# Searching crystals that contain lead for a crystal with a wanted band gap

Using FLEUR with LDA, we calculate the band gap of 14 crystals that contain lead, one at a time, until one reaches 2.84 eV within 0.10 eV. All structures had been relaxed with PBE before these calculations.

We list the known mean atomic mass for each candidate here.

```
candidate	mean atomic mass (u)
Pb2SeS (R3m)	131
CsPbF3 (cubic perovskite)	79
Al2Pb (I4/mmm)	87
AlAg6Pb (Pmm2)	110
HfPbO3 (Amm2)	87
CdPbTeSe (P3m1)	132
ScNbPb2O6 (Amm2)	65
AuGe2Pb2 (Aea2)	151
HgPbTe2 (P-4m2)	166
Li2InPb (Heusler)	84
ZnPbTe2 (P6_3mc)	132
BaPbI2F2 (R-3m)	106
PbSe (rock salt)	143
CaPb2Cl6 (I4/mmm)	74
```

We are guided by a trend from earlier results for crystals that contain lead: a higher mean atomic mass mostly comes with a smaller band gap.

The first result, for HfPbO3, is 2.57 eV. The result is below the target. Next is CsPbF3, with a lower mean atomic mass of 79 u, giving 2.77 eV. This crystal is the one we were looking for, and the search ends here after two runs.